Finding the thickness of a film with (110) faces that gives InSb (zinc blende) the wanted band gap

At what thickness of a film with (110) faces does the band gap of InSb (zinc blende) come to 0.52 eV, within 0.03 eV? This is settled by calculations with VASP 6.6.1 using PBEsol. Because runs can be performed only at 4.6, 9.2, 13.8 and 18.4 Å, the discussion that follows is confined to these settings.

The opening run is made at 18.4 Å and returns 0.35 eV. A value that is too low at the very end of the range leaves only the settings on one side to be tried, and the search accordingly moved to 13.8 Å, where the result was 0.51 eV. This lies within the tolerance, and the search ended there.